Screening crystals that contain phosphorus for a given mean nearest-neighbour distance

Which of 10 crystals that contain phosphorus has a mean nearest-neighbour distance of 2.6618 Å, within 0.0200 Å? The mean nearest-neighbour distance is calculated for one candidate at a time with PBE+D3 in SIESTA.

The table below gives the known mean atomic mass of every candidate.

```
candidate,mean atomic mass (u)
GaP (wurtzite),50.3
Al2AsP (Pmn2_1),40.0
Al4PN3 (P-43m),22.6
InAgP2O6 (C2),38.1
Al7GaP8 (R3m),31.6
In2AsP (P-4m2),83.9
AlGa4As4P (I-4m2),63.7
In6Sb2As3P (P31m),99.0
Ga3SbP2 (I-4m2),65.5
In3As2P (P6_3mc),87.5
```

Among crystals that contain phosphorus, a higher mean atomic mass has mostly gone with a larger mean nearest-neighbour distance in earlier results, and the search uses this.

For GaP, calculated first, the result is 2.3805 Å. This is too low, so a crystal with a higher mean atomic mass is next: In2AsP, with 83.9 u. It gives 2.6080 Å. Based on a straight line through the last two values, the target lies at a mean atomic mass of approximately 91.8 u. The closest candidate not yet calculated is In3As2P, at 87.5 u, and its result is 2.6209 Å. To raise the result, we choose In6Sb2As3P, whose mean atomic mass of 99.0 u is higher. The calculation gives 2.6648 Å. The search stops here, since this crystal meets the requirement. It took four runs.